To pin down the pressure at which TaNbO5 (Immm) had a density of 5.98 g/cm³, within 0.01 g/cm³, a series of MACE-MPA-0 runs was made in MACE. Only a fixed set of settings was available for the simulations: 0, 1.5, 3 and 4.5 GPa.

The first run, at 0 GPa, gave 5.85 g/cm³. With the current value too low, the search drew on a basic fact: pressure raises the density. Following it, the next run was made at 1.5 GPa and gave 5.90 g/cm³. According to a linear estimate from the last two points, the target lay at about 3.9 GPa. The run at 4.5 GPa, the nearest setting, gave 5.98 g/cm³. That settled it. The result lay within the tolerance, and three runs had been enough.

The table that follows records all the runs in the order they took place.

```
pressure (GPa)  density (g/cm³)
0                          5.85
1.5                        5.90
4.5                        5.98
```